For MgZn2SnO4 (Cm), the strain along [001] under uniaxial stress is sought at which the volume per atom equals 12.07 Å³ to within 0.01 Å³. The runs were made in CP2K 2026.2 with LDA. For this question, results can be obtained at 0, +1.5, +3 and +4.5 % only.

A first run was made at 0 %, giving 11.95 Å³.

The result so far is too low. Given that stretching a crystal usually gives it more volume, the appropriate next setting is +3 %, and the value obtained with it is 12.07 Å³.

As the target is reached within the tolerance, the search is stopped. Two runs were made in all.